Which of 13 films that contain selenium has an ionisation energy of 5.969 eV, within 0.060 eV? The ionisation energy is calculated with revPBE in GPAW, one candidate at a time. All structures had first been relaxed, using PBEsol.

For each candidate, the band gap is known from earlier calculations:

```
candidate           crystal structure                    film  band gap (eV)
LaBiSe2O(100)                  P4/nmm                   8.2 Å           0.81
ZnCdTeSe(11-20)                  P3m1                   6.4 Å           1.99
Zn2TeSe(110)                        –  8 Å, Te at the surface           1.81
Ge3Sn3Te3SeS2(010)                 Cm                  12.4 Å           0.77
Na2CdSnSe4(010)                  C2/m                   9.9 Å           0.54
Zn4SeS3(11-20)                   P3m1                   5.7 Å           2.73
MgZnSe2(11-20)                      –  8 Å, Se at the surface           2.56
CdPbSeS(11-20)                    R3m                   8.1 Å           1.32
ZnSe(110)                           –  8 Å, Se at the surface           2.05
Pb2SeS(11-20)                    R-3m                   4.3 Å           1.69
Zn2SeO(110)                         –   8 Å, O at the surface           0.64
PbSe(110)                   rock salt                   4.3 Å           1.59
ZnHgSe2(11-20)                   P3m1                   6.2 Å           1.64
```

For films that contain selenium, earlier results link a larger band gap to a higher ionisation energy in most cases, which guides the choice of candidate.

For CdPbSeS(11-20), the first candidate, the ionisation energy is 4.753 eV. That is too low, so a crystal with a larger band gap comes next: MgZnSe2(11-20), with 2.56 eV. It gives 5.953 eV. Being close enough to 5.969 eV, this crystal ends the search.